This part asks at which biaxial strain in the (001) plane the minimum direct gap of Al4GaInAs6 (C222) comes to 0.76 eV, with a tolerance of 0.02 eV. To answer this, calculations were run with LDA in CP2K. A separate method, r2SCAN, was used to relax the crystal structures before these calculations were made. No settings other than -1.2, 0, +1.2 and +2.4 % can be used in the calculations.

The value at 0 %, the first setting tried, is 1.07 eV. So far the value is too high, and one run cannot tell which way to go. The second run, at +2.4 %, gives 0.77 eV. This is within the tolerance of the target, so the search ends here.